The task is to pick out, among 16 crystals that contain fluorine, one with a volume per atom of 11.3 Å³, within 0.7 Å³. Each candidate is calculated in turn with SevenNet-l3i5+D3(BJ) in SevenNet.

The table below lists the mean atomic mass of each candidate, which is already known.

| candidate | mean atomic mass (u) |
|---|---|
| MgZnF4 (I4_1md) | 27.6 |
| CaF2 (Pnma) | 26.0 |
| BaZnAsF (P4/nmm) | 74.2 |
| YInF6 (P4/mmm) | 39.7 |
| Li2NbOF5 (P3_1) | 24.2 |
| NaYI2F2 (R3m) | 67.3 |
| LaScF6 (P-3m1) | 37.2 |
| Li3AgF4 (R-3m) | 25.6 |
| ZnF2 (P6_222) | 34.5 |
| CuHClF (R3m) | 29.8 |
| Li6Si2SnF18 (P3) | 20.7 |
| HgF2 (fluorite) | 79.5 |
| Rb2NaAlF6 (Fm-3m) | 33.5 |
| CsRbClF (P4mm) | 68.2 |
| Rb2KAsCl5F (I4mm) | 48.1 |
| Na3ZrF8 (Cmcm) | 26.0 |

Earlier results for crystals that contain fluorine offer a useful guide: among them, a higher mean atomic mass mostly goes with a larger volume per atom. That pattern shapes the choice of which candidate to try. To start with, HgF2 is calculated and gives 14.7 Å³. Being too high, the result points towards a lower mean atomic mass, so CsRbClF is tried next. Its mean atomic mass is 68.2 u, and it yields 33.9 Å³. With CsRbClF, the value went the wrong way, which shows that the mean atomic mass is not the only thing that matters. Even so, the search carries on. Being too high, the result points towards a lower mean atomic mass, so Li6Si2SnF18 is tried next. Its mean atomic mass is 20.7 u, and it yields 10.5 Å³. Following a straight line through the last two points leads to a mean atomic mass of about 22.3 u. The best match left is Li2NbOF5, with 24.2 u, and the calculation returns 11.1 Å³. That falls inside the tolerance, so this is the crystal the search set out to find.